Density of ZnSnO3 (R3c) as a function of biaxial strain in the (11-20) plane

The aim is to find the biaxial strain in the (11-20) plane at which ZnSnO3 (R3c) has a density of 6.897 g/cm³, within 0.009 g/cm³. Method: HSE06 in VASP. Runs are possible only at the following settings: -0.75, 0, +0.75 and +1.5 %.

At +0.75 % the result is 6.777 g/cm³. So far the result is too low. Because stretching a crystal usually lowers its density, the search moves to −0.75 %, which gives 6.897 g/cm³. This is within the tolerance of the target, so the search ends.